# Search for a target elastic constant C11 among crystals that contain zinc

Which of 10 crystals that contain zinc has an elastic constant C11 of 96.6 GPa, within 5.0 GPa? To answer this, the elastic constant C11 is calculated for one candidate at a time with PET-OMAD-S in UPET 0.3.1.

Known from earlier calculations, the volume per atom of the candidates is as follows.

```
candidate,structure,volume per atom (Å³)
ZnSnSb2,I-42d,30.946
NaZnAs,P4/nmm,19.992
ZnS,zinc blende,19.217
Zn3Be2Hg3S8,P3m1,19.979
Zn5CdTe6,P3m1,29.017
ZnCdO2,P3m1,13.858
SrZnCdAs2,P3m1,23.558
RbZnF3,cubic perovskite,13.862
MgZn2O3,P3m1,11.842
MgZnO2,P-4m2,11.865
```

Guided by earlier results for crystals that contain zinc, in which a larger volume per atom mostly came with a lower elastic constant C11, the search picks its candidates accordingly.

Calculation begins with RbZnF3, which gives 127.4 GPa.

This is too high, so a crystal with a larger volume per atom comes next: ZnS, whose volume per atom is 19.217 Å³. It gives 102.3 GPa.

According to a linear estimate from the last two results, the target corresponds to a volume per atom of about 20.433 Å³. The nearest remaining candidate is NaZnAs, at 19.992 Å³, which yields 89.7 GPa.

Too low a result leads to Zn3Be2Hg3S8, a candidate with a smaller volume per atom (19.979 Å³). The calculation gives 94.5 GPa.

With this value inside the tolerance, the search is complete after four runs.